**Adjusting the biaxial strain in the (001) plane to set the volume per atom of GaSb (zinc blende)**

Let us ask at what biaxial strain in the (001) plane the volume per atom of GaSb (zinc blende) equals 28.17 Å³, allowing a tolerance of 0.08 Å³. The answer comes from calculations with PBEsol, made in Quantum ESPRESSO. For this question the available settings are -2.4, -1.2, 0, +1.2 and +2.4 %, and the answer must be drawn from among them.

The search starts at 0 %, where the calculation gives 28.53 Å³.

The value so far is too high. Since stretching a crystal usually gives it more volume, the next setting lies on the side that corrects this, and it is -1.2 %. It gives 28.13 Å³. The result meets the target of 28.17 Å³ within the tolerance, which ends the search after two runs.